Among 14 crystals that contain titanium, one with a mean nearest-neighbour distance of 1.9845 Å, within 0.0300 Å, is sought. The mean nearest-neighbour distance is calculated for one candidate at a time at the PBEsol level with Quantum ESPRESSO 7.5.

The candidates are listed below together with their known mean atomic masses.

| candidate | structure | mean atomic mass (u) |
|---|---|---|
| HfTiSiC | R3m | 67 |
| Ti2NbN3 | Cmmm | 38 |
| TiNb2CN2 | P-3m1 | 46 |
| TiBiO3 | cubic perovskite | 61 |
| ZrTi3O8 | P-4m2 | 30 |
| Ti3Ta2CN4 | Cm | 57 |
| TiTaAl2 | I4/mmm | 71 |
| Ti4AlAsC2 | P-6m2 | 40 |
| TiMo3 | Fm-3m | 84 |
| Ti2VB6 | R-3m | 24 |
| Ti3Zn | Pmm2 | 52 |
| ZrHfTi4V2Si8 | Cmmm | 49 |
| Ti2SiGe | P-6m2 | 49 |
| TiTeO4 | Cmmm | 40 |

The choice of candidates is guided by earlier results for crystals that contain titanium, in which those with a higher mean atomic mass mostly show a larger mean nearest-neighbour distance.

For TiBiO3, chosen as the starting candidate, the mean nearest-neighbour distance is found to be 2.1215 Å. A lower mean atomic mass is sought next because the value is too high, and Ti3Zn, with a mean atomic mass of 52 u, gives 2.7666 Å. This result for Ti3Zn runs counter to the rule of thumb, so the mean atomic mass cannot be the sole determining factor. The search continues with the remaining candidates. As the result is too high, Ti2VB6 is calculated next, its mean atomic mass of 24 u being lower. It yields 1.9292 Å. A linear estimate from the last two results puts the target near a mean atomic mass of 26 u. The nearest remaining candidate, ZrTi3O8, with 30 u, yields 1.9617 Å. With this value, the target of 1.9845 Å is reached, and this crystal was taken as the answer after four runs.